The pressure at which the band gap of Sr2CaMoO6 (Fm-3m) reaches 3.514 eV, within 0.005 eV, was determined from HSE06 calculations performed with VASP. The crystal structures had been relaxed beforehand with PBEsol. The available settings are restricted to 0, 2, 4, 6 and 8 GPa.

The search was started at 0 GPa, where 3.422 eV was found. The first run was performed at an end of the range of settings and fell short of the target. The remaining candidates therefore lay on one side only, and the calculation was repeated with 2 GPa, giving 3.447 eV. A linear estimate based on the last two results places the target near 7.4 GPa. The closest available setting is 8 GPa, at which 3.516 eV was obtained. The search was completed after three runs, the setting 8 GPa giving 3.516 eV, which satisfies the target.